Controlling the volume per atom of Ba3Al2Si2 (Immm) through the biaxial strain in the (010) plane

The question addressed here was at which biaxial strain in the (010) plane the volume per atom of Ba3Al2Si2 (Immm) would equal 31.3 Å³ to within 0.1 Å³. It was answered with PBE+D3 calculations in CP2K. The grid of settings comprised 0, +1, +2 and +3 % only.

The search began at 0 %, where the value was 30.9 Å³.

The result was too low. It is known that stretching a crystal usually gives it more volume. The search therefore moved to +1 %, and this run gave 31.3 Å³.

With this result inside the tolerance, the search ended.